# Selecting crystals that contain chlorine by elastic constant C12

Which of 14 crystals that contain chlorine has an elastic constant C12 of 78.15 GPa, within 4.00 GPa? The elastic constant C12 is calculated with PET-OMat-S in UPET 0.3.1, one candidate at a time. The candidates and their formation energies, as obtained in earlier calculations, are as follows.

```
candidate	structure	formation energy (eV/atom)
KLaCl4	R-3m	-2.454
Mn2In2N3Cl3	P-6m2	-0.152
RbBa2PCl2	P-6m2	-1.769
HfBrCl	P4/nmm	-0.758
CsBa2PCl2	P-6m2	-1.776
LiTaNCl	P-6m2	-0.787
Cs2SnPCl	P-6m2	-0.838
MgCuPCl	P4/mmm	-0.433
Na2NiCl4	I4_1/amd	-1.365
Rb3BrCl2	P-3m1	-1.954
Tl3BrCl2	P-6m2	-1.092
KTiAsCl2	P-6m2	-1.301
NiAgAsCl	R3m	-0.216
Ni3Sn2PCl	R3m	-0.298
```

For crystals that contain chlorine, earlier results indicate that the elastic constant C12 is mostly higher where the formation energy is higher. The choice of candidates follows this trend. First, Cs2SnPCl is calculated. Its elastic constant C12 is 24.85 GPa. Since the value is below the target, the next candidate has a higher formation energy: Mn2In2N3Cl3 at -0.152 eV/atom, giving 103.96 GPa. A straight line through the last two results puts the target at a formation energy of about -0.376 eV/atom. Of the remaining crystals, MgCuPCl comes nearest (-0.433 eV/atom) and gives 80.07 GPa. With this result the crystal in question is found, after three runs.